# Finding the biaxial strain in the (001) plane at which Ga2AsP (P-4m2) reaches a set Poisson's ratio

The aim is the biaxial strain in the (001) plane at which the Poisson's ratio of Ga2AsP (P-4m2) comes to 0.2258, within 0.0010. The runs use PBEsol in Quantum ESPRESSO 7.5. No setting other than 0, +0.75, +1.5 and +2.25 % can be run.

The search starts at 0 %, which gives 0.2453. An extreme setting was tried first and returned a value above the target. The search continues on the one side left, with +0.75 %, which gives 0.2376. By a linear estimate the target lies at about +1.90 %. The run at +2.25 %, the nearest setting, gives 0.2256. The result lies close enough to 0.2258, within the tolerance, and the search is complete.